Searching crystals that contain chlorine for a chosen band gap

Here we have 14 crystals that contain chlorine. We want one whose band gap is 5.948 eV, give or take 0.200 eV. The runs use rSCAN in GPAW, one candidate at a time. We did not relax the structures again. They had been relaxed with PBE before. Each candidate's mean atomic mass is known in advance. It is listed below.

```
candidate	structure	mean atomic mass (u)
Li2CuBr2Cl	P3m1	45.4
Cu2AgTeS3Cl	Cm	61.8
CsClO4	F-43m	38.7
NaSnBr2Cl	P4/mmm	67.4
Cs2TeCl6	Fm-3m	67.3
KCl	rock salt	37.3
Li4ICl3	Pm-3m	32.6
K2SnCl6	P4/mnc	45.5
Cs3KCl4	Pm-3m	72.5
Cs2SnICl5	I4mm	76.5
LiGaAsCl	I2_12_12_1	46.8
Cs2SnI3Cl3	Fmm2	96.8
Ag3TeS3Cl	R3m	72.9
CsKCl2	P4/mmm	60.7
```

Among crystals that contain chlorine, a higher mean atomic mass mostly goes with a smaller band gap. Earlier results show this. It guides our choice. The first candidate is CsKCl2. Its band gap comes out as 5.132 eV. The result is too low. A crystal with a lower mean atomic mass should help. We choose LiGaAsCl, at 46.8 u, and get 1.428 eV. Against the rule of thumb, LiGaAsCl takes us away from the target. The mean atomic mass is not the only factor. The search continues. As the value is too low, a candidate with a lower mean atomic mass is selected, namely KCl, with 37.3 u. Its result is 5.658 eV. The value is below the target. Next comes Li4ICl3, whose mean atomic mass is lower at 32.6 u. The result is 6.015 eV. It is within the tolerance, so the search ends with this crystal.